The effective hole mass of 9 crystals of space group Imm2 is calculated one candidate after another with r2SCAN in VASP, until one is within 0.010 mₑ of 0.145 mₑ. All structures used here had previously been relaxed with PBE.

For each candidate, the band gap is already known from earlier calculations and is shown in the table.

| candidate | band gap (eV) |
|---|---|
| Al3AsP2 | 1.832 |
| Si2Ge3Sn | 0.491 |
| Al2GaSb3 | 0.999 |
| Al2In3Sb3P2 | 0.468 |
| Al6BAs6P | 1.223 |
| Al5As4P | 1.794 |
| Ga3In2AsP4 | 1.088 |
| SrHfAl2O6 | 4.521 |
| Ga2B3PN4 | 1.251 |

For crystals of space group Imm2, earlier results indicate that the effective hole mass is mostly larger when the band gap is larger. This rule guided the next choice.

The search begins with Ga3In2AsP4, which gives 0.170 mₑ. Too high a value calls for a smaller band gap. The next candidate, Al2GaSb3 with 0.999 eV, gives 0.144 mₑ. This crystal is therefore the one that was looked for.